Our question is this: which biaxial strain in the (001) plane brings the density of Mo (bcc) to 10.073 g/cm³, to within 0.020 g/cm³? To find out, we run calculations with rSCAN in VASP. The available settings are 0, +0.8, +1.6 and +2.4 %, and runs can only be done at these values.

For a start, we try 0 %, which gives 10.199 g/cm³. So far the value is too high. Here some physics helps: stretching a crystal usually lowers its density. Following that, we try +1.6 % and get 9.976 g/cm³. A straight line through the last two runs reaches the target at about +0.90 %. The nearest setting available is +0.8 %, and it gives 10.085 g/cm³. That is close enough to the target of 10.073 g/cm³, so the search stops here after three runs.